Which of 15 crystals that contain selenium has a volume per atom of 15.19 Å³, within 0.40 Å³? The volume per atom is calculated with PBEsol+SOC in VASP 6.6.1, one candidate at a time. Below, the candidates are listed with their known mean atomic masses.

```
candidate    structure  mean atomic mass (u)
ZrSe           WC type                    85
SnPbSe2           R-3m                   121
AlAgSe2       P6_3/mmc                    73
Pb2SeS          P4/mmm                   131
GeSe         rock salt                    76
HfSe           WC type                   129
PbSe         rock salt                   143
ZnSe       zinc blende                    72
MgSe          wurtzite                    52
CdHgTeSe          Pmm2                   130
TeSe            P4/mmm                   103
CdSe         rock salt                    96
VSe            WC type                    65
SnSe         rock salt                    99
HfSe2         P4_2/nmc                   112
```

To choose among the candidates, we use what earlier results show for crystals that contain selenium: a higher mean atomic mass mostly comes with a larger volume per atom.

1. The search begins with HfSe2, whose volume per atom is 22.88 Å³.
2. Since the value lies above the target, we take VSe, whose mean atomic mass is lower at 65 u. Its result is 15.01 Å³.

That matches the target 15.19 Å³ within the tolerance, and the search ends after two runs.